Finding the share of S replaced by Se that gives In2S3 (Cc) the wanted density

The question here is which share of S replaced by Se gives In2S3 (Cc) a density of 4.353 g/cm³, within 0.080 g/cm³, and we settled it with PET-MAD-S 1.6 calculations in UPET. Calculations are available only at 0, 33.3, 66.7, 83.3 and 100 %, so the answer is limited to these settings.

The search began at 66.7 %, where the value is 4.921 g/cm³. Since the value is too high and one run cannot tell which way to go, we checked 33.3 % as well and found 4.549 g/cm³. By a linear estimate from the last two results the target lies near 16 %, so the next run was at 0 %, the closest available, giving 4.145 g/cm³. Since the target of 4.353 g/cm³ lies between the results for 0 % and 33.3 %, which are neighbours among the available settings, and neither is within the tolerance, the search finds no suitable setting. The best is 33.3 % with 4.549 g/cm³. A straight line through both results meets the target near 17 %.